Which of 11 crystals of three elements has an effective hole mass of 0.47 mₑ, within 0.04 mₑ? We calculate the effective hole mass for one candidate at a time. Each run uses optB88-vdW in SIESTA. Previous calculations provide the band gap for all candidates. They are listed in the following table.

```
candidate         structure  band gap (eV)
Ga6AsP5                  Cm            1.1
Mg6SbAs3                 Cm            0.7
GeSnO3                 Amm2            0.9
Sc2Ge2Se5             P-3m1            1.0
B2PN                  P-4m2            0.7
YAlO3      cubic perovskite            2.9
HfNCl                  R-3m            2.1
InTeI                P2_1/c            0.8
LaHO                   Fddd            2.2
Sc2Ge2S5              P-3m1            1.1
Mg2ZnO3              I4/mmm            2.5
```

For crystals of three elements, earlier results link two properties. A larger band gap mostly comes with a larger effective hole mass. We pick candidates with this in mind.

1. First comes LaHO. The calculated effective hole mass is 1.14 mₑ.
2. This is too high. So we pick a crystal with a smaller band gap: Sc2Ge2S5, with 1.1 eV. It gives 0.48 mₑ.

This crystal meets the tolerance. The search ends after two runs.